# Notes on biaxial strain in the (0001) plane and the target strain normal to the plane of SiC (R3m)

Question: at which biaxial strain in the (0001) plane does the strain normal to the plane of SiC (R3m) reach -0.277 %, within 0.070 %? Calculations with PET-OMAD-S in UPET are used to find out. The available settings are -3, -1.5, +1.5 and +3 %, and no others can be run.

Run 1, at +3 %, yields -0.625 %. A crystal that is stretched in a plane usually gets thinner across it. With the value too low, that points to -1.5 % as the next setting. Result: 0.362 %. Straight-line estimate: +1.4 %. The run at +1.5 %, nearest to it, yields -0.319 %. That is within the tolerance of the target, so the search stops here.

Below are the runs, in the order they were done.

```
strain (%)  normal strain (%)
3                      -0.625
-1.5                    0.362
1.5                    -0.319
```